At which strain along [0001] under uniaxial stress does the band gap of Ga2O3 (R-3c) come to 2.838 eV? The tolerance is 0.007 eV. Runs are done with AM05 in VASP. The input structures had been relaxed with r2SCAN first. The choice is limited to -2, -1, 0, +1 and +2 %. Runs at other settings are not possible.

Run 1, at 0 %: 2.783 eV. This is too low. One run does not show which way to go, so a second run is made at +2 %. It gives 2.673 eV. By a straight line through the last two results, the target lies near -1.0 %. -1 % is the closest setting available. It yields 2.819 eV. Not far enough yet. Going on to -2 % gives 2.837 eV. This lies within the tolerance. The search ends.